Our goal is a crystal with a transverse speed of sound of 5.30 km/s, allowing 0.20 km/s either way. There are 9 crystals that contain carbon to choose from, and each calculation, done with Tersoff in LAMMPS 22 Jul 2025, covers one of them.

To guide the choice, we use the mean atomic mass, which is known for all candidates:

```
candidate	mean atomic mass (u)
SiC (P6_3mc)	20.05
Si3C (Imm2)	24.07
Si7C (P-43m)	26.08
SiC7 (P-43m)	14.02
SiC (R3m)	20.05
SiC (zinc blende)	20.05
SiC (P3m1)	20.05
SiC (wurtzite)	20.05
SiC3 (Imm2)	16.03
```

For crystals that contain carbon, earlier results show the mean atomic mass and the transverse speed of sound mostly moving in opposite directions, so a higher mean atomic mass suggests a lower transverse speed of sound. That guides our choice.

Our first calculation is for SiC (P3m1), and it gives a transverse speed of sound of 7.53 km/s. That's above the target. Next is Si3C, whose mean atomic mass is higher at 24.07 u, and it gives 5.71 km/s. The last two results define a straight line that meets the target at a mean atomic mass of around 24.98 u. The nearest remaining crystal is Si7C (26.08 u), which gives 5.25 km/s. This crystal fits the target, and the search is done.